At what pressure does the volume per atom of Ni5AuSn6 (R-3) reach 16.80 Å³ within 0.06 Å³? Runs with LDA in SIESTA settle this. Calculations are available only at 0, 4, 8 and 12 GPa, so the answer must be chosen from these settings.

A first calculation at 0 GPa yields 17.30 Å³.

It is known that pressure lowers the volume per atom. The present value is too high, so the search moves to 4 GPa and obtains 16.82 Å³. With this result inside the tolerance, the search stops.